The search is for a crystal among 9 crystals of space group P3m1 whose Young's modulus is 89.5 GPa within 10.0 GPa. Calculations with PET-OMat-S in UPET are done for one candidate at a time.

The following table lists the previously calculated mean nearest-neighbour distance of each candidate.

| candidate | mean nearest-neighbour distance (Å) |
|---|---|
| Zn6Se5S | 2.45 |
| Cd3Hg3Te5Se | 2.83 |
| WMoSiC | 2.29 |
| Mg2Cd2TeS3 | 2.56 |
| Zr2TaSiC2 | 2.35 |
| AlPtIr | 2.55 |
| ZnCdHgS3 | 2.47 |
| Ta3NbC2N2 | 2.05 |
| TiVC | 2.06 |

The choice was guided by a trend seen in earlier results for crystals of space group P3m1: a larger mean nearest-neighbour distance mostly comes with a lower Young's modulus.

The first candidate is Cd3Hg3Te5Se, for which a Young's modulus of 34.7 GPa is obtained.

Too low a value is obtained, so the search moves to a smaller mean nearest-neighbour distance. Mg2Cd2TeS3, at 2.56 Å, gives 41.7 GPa.

To bring the result up, Zn6Se5S was tried, having a smaller mean nearest-neighbour distance of 2.45 Å. It gives 70.9 GPa.

A straight line through the last two results puts the target at a mean nearest-neighbour distance of about 2.38 Å. Of the remaining candidates, Zr2TaSiC2 comes nearest (2.35 Å), and it gives 280.5 GPa.

The search is concluded without a match. Based on the results so far and the selection rule used, the sought crystal should have a mean nearest-neighbour distance between 2.35 Å and 2.45 Å, but none of the untried candidates falls in that range. The closest result, 70.9 GPa, was obtained for Zn6Se5S.